At which share of In replaced by Ga does In2SeS (P-6m2) have a lattice parameter a of 3.81 Å? We accept a deviation of 0.01 Å. The calculations use PBE+D3(BJ) in VASP 6.6.1. Only the settings 0, 25, 50, 75 and 100 % can be used for the runs.

First we calculate at 100 %. This gives 3.68 Å. The first run used the setting at one end of the range, and its value is too low. Only settings on one side are left. The next run uses 75 %. It gives 3.74 Å. A straight line through the last two runs reaches the target at about 46 %. The nearest available setting is 50 %. It gives 3.81 Å. This is close enough to 3.81 Å. We stop after three runs.